We calculate the surface energy of 12 films that contain tin one after another, with PBEsol in VASP, until one lands within 0.060 J/m² of 1.705 J/m². Earlier calculations give the mean nearest-neighbour distance of each candidate:

| candidate | crystal structure | film | mean nearest-neighbour distance (Å) |
|---|---|---|---|
| Cs2SnBrCl5(100) | I4mm | 7.4 Å | 2.7043 |
| CuAgAuSn(11-20) | P3m1 | 4.2 Å | 2.5646 |
| Fe3Sn(0001) | P6_3/mmc | 4.3 Å | 2.4525 |
| SnPb2TeSe2(010) | Imm2 | 9.3 Å | 2.9442 |
| SnPbSeS(11-20) | P3m1 | 6.2 Å | 2.6206 |
| WSnTe4(110) | Imma | 5.6 Å | 2.6739 |
| Cd2SnTeSe2(11-20) | P-3m1 | 8.3 Å | 2.7054 |
| CuAgAu2Sn2(001) | Immm | 13.5 Å | 2.7611 |
| CuAuSn2(010) | Imm2 | 5.3 Å | 2.6395 |
| Sn3N4(0001) | P6_3/m | 8.6 Å | 2.0113 |
| TaSnS2(11-20) | P6_3/mmc | 6.6 Å | 2.4834 |
| NiCuAgSn(100) | Pmn2_1 | 4.3 Å | 2.5315 |

Among films that contain tin, earlier results show that a larger mean nearest-neighbour distance mostly goes with a lower surface energy. This guides the choice. For Fe3Sn(0001), the first candidate, the calculation gives 1.623 J/m². The result falls short of the target. We move to a smaller mean nearest-neighbour distance and pick Sn3N4(0001) (2.0113 Å), which gives 1.719 J/m². This crystal is the one the search looks for, and the search ends after two runs.